**Finding the thickness of a film with (110) faces that gives BN (zinc blende) the wanted ionisation energy**

At which thickness of a film with (110) faces does the ionisation energy of BN (zinc blende) reach 6.521 eV, within 0.020 eV? I ran PBEsol calculations in VASP to find out. The settings we could run are 3.8, 5.1, 6.4 and 7.7 Å. Nothing in between was computed.

Starting point 3.8 Å, result 6.269 eV. First run: an extreme setting, and the value is too low. There is nothing further out in that direction, so the search moves the other way. 5.1 Å gives 6.525 eV. Close enough to the target of 6.521 eV. Done after two runs.